At which biaxial strain in the (0001) plane does the minimum direct gap of KBrO3 (R3m) reach 3.98 eV, within 0.01 eV? Calculations with r2SCAN in GPAW answer this. Results can be obtained at 0, +1.2, +2.4 and +3.6 % only.

The first run, at 0 %, gives 3.94 eV. At the extreme setting of the first run, the value is too low. This leaves settings on one side only. The search moves to +2.4 %. It gives 4.05 eV. By a straight line through the last two results, the target lies at about +0.9 %. The nearest setting available is +1.2 %. There the result is 3.99 eV. With 3.99 eV at +1.2 %, the target of 3.98 eV is met.

The runs, in the order in which they were made, are as follows.

| strain (%) | minimum direct gap (eV) |
|---|---|
| 0 | 3.94 |
| 2.4 | 4.05 |
| 1.2 | 3.99 |